**Finding the share of Sn replaced by Zr that gives SrSnO3 (I4/mcm) a wanted volume per atom**

At what share of Sn replaced by Zr does SrSnO3 (I4/mcm) have a volume per atom of 13.49 Å³, to within 0.04 Å³? I find out with calculations in LAMMPS, using rigid-ion Morse. Calculations can be done at 0, 25, 50, 75 and 100 % and at no other settings.

A first calculation at 25 % yields 13.57 Å³. The value is above the target. A single run does not tell me the direction, so I try 0 % next and get 13.38 Å³. No available setting meets the target. The neighbouring settings 0 % and 25 % give results on either side of 13.49 Å³, and neither is close enough. I report 25 % as the closest, with 13.57 Å³, and estimate by linear interpolation that the target would be reached at about 14 %.